This search determines the strain along [0001] under uniaxial stress that gives Ge3N4 (P6_3/m) a uniaxial stress of 6.988 GPa within 0.700 GPa. Each run is a PBE calculation in VASP. No runs can be made at settings other than -2, -1, +1 and +2 %.

A first run at −1 % yields −3.650 GPa. So far the result is too low. It is known that more stretching needs more tensile stress. This points to +2 % as the next setting, and it gives 6.702 GPa. The result lies close enough to the target of 6.988 GPa, so no further run is needed.